How to set the biaxial strain in the (001) plane so that TiS3 (P2_1/m) reaches a chosen minimum direct gap

To find the biaxial strain in the (001) plane that brings the minimum direct gap of TiS3 (P2_1/m) to 0.54 eV (within 0.01 eV), I ran a series of r2SCAN+rVV10 calculations with VASP. For this one, runs can be done at -1, 0, +1 and +2 % and nowhere in between.

A first calculation at +1 % comes out at 0.57 eV. Too high, but a single run doesn't show the trend. A second run at +2 % gives 0.61 eV. Fitting a straight line to the last two runs suggests +0.3 %. The closest setting on offer is 0 %, and the result is 0.53 eV. That meets the target within the tolerance, and the search ends here.